I ask at which biaxial strain in the (001) plane the band gap of MnSiN2 (Pna2_1) reaches 1.25 eV, within 0.01 eV, and answer this with PBEsol calculations in GPAW 26.7.0. Only the settings 0, +1.2, +2.4 and +3.6 % could be computed, so the answer has to be chosen from among them.

I start at 0 % and obtain 1.30 eV. My first result, obtained at one limit of the settings, exceeded the target. With only one direction left to explore, I ran +2.4 % next and obtained 1.20 eV. A straight line through the last two runs reaches the target at about +1.2 %. The nearest available setting is +1.2 %, which gives 1.25 eV. This is close enough to 1.25 eV to meet the tolerance, and I stopped there.